### Search among crystals of three elements for a given effective electron mass

Which of 11 crystals of three elements has an effective electron mass of 0.496 mₑ within 0.020 mₑ is determined by PBEsol calculations in Quantum ESPRESSO, one candidate at a time. Earlier calculations give the band gap of each candidate, listed below.

\begin{tabular}{lrr}
\hline
candidate & structure & band gap (eV) \\
\hline
B4P3N & P-43m & 0.45 \\
Zn5Cd2Se7 & R3m & 0.71 \\
Rb4Br3Cl & Pm-3m & 4.36 \\
Ca4Te3S & Pm-3m & 1.46 \\
KHBr2 & I4/mcm & 4.42 \\
BaTiO3 & C222\_1 & 1.99 \\
Rb3KF4 & Pm-3m & 5.64 \\
Ga3InP4 & P3m1 & 0.82 \\
Ca2NF & P-3m1 & 1.67 \\
RbTlBr4 & P2\_1/c & 0.94 \\
BaCO3 & R3m & 4.52 \\
\hline
\end{tabular}

Among crystals of three elements, a larger band gap has mostly gone with a larger effective electron mass in earlier results. The search uses this as a guide.

The search begins with Zn5Cd2Se7, at 0.077 mₑ. To raise the result, Rb4Br3Cl is chosen for its larger band gap of 4.36 eV. It gives 0.379 mₑ. Since the value falls short of the target, Rb3KF4 follows, with a larger band gap (5.64 eV) and a result of 0.483 mₑ. This lies within tolerance, so this crystal is the one sought.